**Looking through films with (11-20) faces that contain sulfur for a target electron affinity**

Among 12 films with (11-20) faces that contain sulfur, one with an electron affinity of 2.759 eV, within 0.050 eV, is wanted. The calculations are done with PBE0@PBE in GPAW, candidate by candidate. The crystal structures were relaxed beforehand with PBEsol, a different method from the one used for these calculations.

The band gap of each candidate is known from earlier calculations and is listed below.

| candidate | crystal structure | film | band gap (eV) |
|---|---|---|---|
| Mg2Zn2SeS3(11-20) | P3m1 | 7.9 Å | 4.5 |
| Zn2TeS(11-20) | R3m | 8.1 Å | 3.5 |
| CdS(11-20) | wurtzite | 6.2 Å | 3.7 |
| Zn3Hg2S5(11-20) | – | 8 Å, S at the surface | 3.1 |
| LiGaS2(11-20) | P3m1 | 15.2 Å | 3.2 |
| MgZn2SeS2(11-20) | P3m1 | 5.9 Å | 4.3 |
| GaInS3(11-20) | R3c | 9.5 Å | 2.6 |
| Pb2SeS(11-20) | R-3m | 8.5 Å | 2.4 |
| Li2Ga2SeS3(11-20) | – | 8 Å, Se at the surface | 3.8 |
| K2SBr2O5(11-20) | – | 12 Å, S at the surface | 5.1 |
| Zn2SeS(11-20) | R3m | 3.9 Å | 4.4 |
| Zn3Hg2SeS4(11-20) | – | 8 Å, Se at the surface | 3.1 |

We can narrow the search with a trend seen in earlier results for films with (11-20) faces that contain sulfur: those with a larger band gap mostly have a smaller electron affinity.

A first calculation for Zn3Hg2SeS4(11-20) gives 3.702 eV.

The value lies above the target. We therefore choose a crystal with a larger band gap, namely MgZn2SeS2(11-20) (4.3 eV), which gives 2.764 eV.

The search ends here, as this crystal matches what we were looking for.